### Locating a prescribed formation energy among crystals of space group P2/m

Target: a formation energy of -0.48 eV/atom within 0.05 eV/atom. Candidates: 12 crystals of space group P2/m. Calculations: r2SCAN+D3(BJ), GPAW, one at a time.

The mean atomic mass of each candidate is already known:

| candidate | mean atomic mass (u) |
|---|---|
| Pt2Se3S | 110 |
| NbAlAs2Br2 | 72 |
| Sb4Te3Se3 | 111 |
| Zr2HfTaSe8 | 98 |
| ZrPtSn2Se8 | 96 |
| Sb4Te5Se | 120 |
| ZrTiTe4 | 108 |
| GaCuCl4 | 46 |
| Hf3NbS8 | 74 |
| GaCuI4 | 107 |
| Zr2HfTiSe8 | 87 |
| GaCuBr4 | 75 |

The choice is guided by earlier results for crystals of space group P2/m, in which those with a higher mean atomic mass mostly also have a higher formation energy.

1. For Zr2HfTiSe8, the first candidate, the formation energy is -1.50 eV/atom.
2. Too low, so a crystal with a higher mean atomic mass is next: Sb4Te5Se, with mean atomic mass 120 u. It gives -0.16 eV/atom.
3. The linear estimate for the mean atomic mass is about 112 u, and of the remaining candidates Sb4Te3Se3 comes nearest, with 111 u. It gives -0.18 eV/atom.
4. The result exceeds the target. Next: Zr2HfTaSe8, whose mean atomic mass is lower (98 u). Result: -1.39 eV/atom.
5. Estimate (straight line, last two results): mean atomic mass of 108 u. Remaining candidate closest to it: ZrTiTe4, 108 u. Result: -0.93 eV/atom.
6. Linear estimate from the last two results: mean atomic mass about 118 u. Closest remaining candidate: Pt2Se3S, at 110 u. Result: -0.45 eV/atom.

The result matches the target -0.48 eV/atom, so this is the crystal looked for. The search stops after six runs.